The task is to find the share of Te replaced by Se at which AgSbTe2 (P4/mmm) has a density of 6.84 g/cm³, within 0.02 g/cm³. Calculations with SevenNet-l3i5 in SevenNet 0.13.0 provide the answer. You can run the calculation only at 0, 25, 50, 75 and 100 %.

You start at 0 % and obtain 7.00 g/cm³. The first value is too high, and the setting behind it already lies at the edge of the range. The remaining candidates all lie on one side, and 25 % comes next. It yields 6.92 g/cm³. Drawing a straight line through the last two results puts the target near 50 %. The run at 50 %, the nearest setting, gives 6.85 g/cm³. This lies within the tolerance, so the search stops.

The following table gathers the runs described above, in the order in which they ran.

```
share replaced (%),density (g/cm³)
0,7.00
25,6.92
50,6.85
```